Question: at which biaxial strain in the (0001) plane does the minimum direct gap of Al4Se3S (P3m1) reach 2.298 eV, within 0.004 eV? We answer this with PBEsol+D3 calculations in SIESTA. Runs can be done at -1.5, -1, -0.5 and 0 % and nowhere else. Any answer has to come from one of these settings.

The search begins at 0 %, with a result of 2.184 eV. Run one sat at the edge of the available settings. The value it gave was too low. So the search can only move one way from here. Next up is -0.5 %, which gives 2.279 eV. The direction was right, but the step was too small. The next run is at -1 %, and it gives 2.290 eV. From a linear estimate, the target lies at about -1.36 %. We pick -1.5 %, the nearest available setting, and get 2.299 eV. That is within the tolerance of the target. The search ends here.